## Tuning the density of Si3Ge3N8 (Pm) by biaxial strain in the (100) plane

At which biaxial strain in the (100) plane does the density of Si3Ge3N8 (Pm) reach 4.27 g/cm³, within 0.01 g/cm³? Calculations with PBE in VASP answer this. The runs are limited to -1.5, -0.75, 0, +0.75 and +1.5 %.

The search begins with a run at 0 %, which gives 4.23 g/cm³.

The current value is too low. The next setting follows from physics, because stretching a crystal usually lowers its density. We choose -0.75 %. It yields 4.27 g/cm³. This is within the tolerance of the target, 4.27 g/cm³. The search ends here, after two runs.